My aim was to find the isotropic strain for which the volume per atom of ZrS2 (CdI2 type) comes to 21.53 Å³ with an accuracy of 0.06 Å³. I did this with PBE+D3(BJ) in the unnamed plane-wave code. I could only run the calculations at -2.39, -0.76, -0.27 and 0 %.

My first run, at 0 %, gave 21.81 Å³.

The value so far was too high. Since a stretched lattice has more volume per atom, I moved to -0.27 %, which gave 21.64 Å³.

I had moved in the right direction but was still short of the target, so my next run was at -2.39 %, further along. The result was 20.29 Å³.

Between -2.39 % and -0.27 % the result passes the target, so I ran -0.76 % next. This gave 21.32 Å³.

I found no setting that works. The neighbouring settings -0.76 % and -0.27 % give results on either side of 21.53 Å³, yet both are outside the tolerance. Of the two, -0.27 % comes closest with 21.64 Å³, and a linear estimate puts the target at about -0.44 %.